We search for the biaxial strain in the (0001) plane that brings the mean nearest-neighbour distance of Zn2SeS (P3m1) to 2.3497 Å within 0.0010 Å, using PBEsol in GPAW 26.7.0. We can run calculations only at -1, 0, +1 and +2 %.

Starting at 0 %, the result is 2.3577 Å.

The current result is too high, and stretching a crystal usually moves its atoms apart. The search therefore tries -1 % next and obtains 2.3500 Å.

The result lies within the tolerance, which ends the search after two runs.